Finding the biaxial strain in the (100) plane that gives TiO2 (P4_2/mnm) a target density

Target: a density of 4.06 g/cm³ for TiO2 (P4_2/mnm), to within 0.01 g/cm³, by varying the biaxial strain in the (100) plane. Calculations were done with PBE in CP2K 2026.2. Only -2.4, -1.2, 0, +1.2 and +2.4 % can be used as settings for the runs.

The first run, at 0 %, gives 4.13 g/cm³.

Because stretching a crystal usually lowers its density, a result that is too high calls for a move towards +2.4 %. That run gives 4.06 g/cm³. This is close enough to 4.06 g/cm³, and the search ends after two runs.